**Finding a crystal with a given minimum direct gap among crystals that contain antimony**

We look for a crystal among 9 crystals that contain antimony whose minimum direct gap is 0.66 eV, to within 0.05 eV. Candidates are calculated one by one with r2SCAN+rVV10 in VASP 6.6.1. The atomic positions and cell shapes were taken from a prior relaxation with LDA. The mean atomic mass of each candidate is already known and is listed below.

| candidate | structure | mean atomic mass (u) |
|---|---|---|
| B3SbAsP | Imm2 | 43.35 |
| Li2TaSbO6 | C2/m | 41.26 |
| Al6Sb2As3P | Pmm2 | 55.10 |
| Al3SbAsP | Imm2 | 51.43 |
| GaAlSb2 | Cm | 85.06 |
| In3SbAsP | Imm2 | 95.35 |
| In4Sb2AsP | I-4 | 101.09 |
| AlIn6Sb3As4 | Imm2 | 98.63 |
| Ga3SbAsP | Imm2 | 72.80 |

Among crystals that contain antimony, a higher mean atomic mass has mostly gone with a smaller minimum direct gap in earlier results. We use this to pick the next candidate. Starting with Al3SbAsP, we obtain 1.54 eV. Since the result exceeds the target, the next choice is Ga3SbAsP, whose mean atomic mass of 72.80 u is higher. It yields 0.78 eV. The value is too high, which points to a higher mean atomic mass. The next choice, GaAlSb2 at 85.06 u, yields 0.66 eV. This crystal is the one the search was for. It took three runs to find it.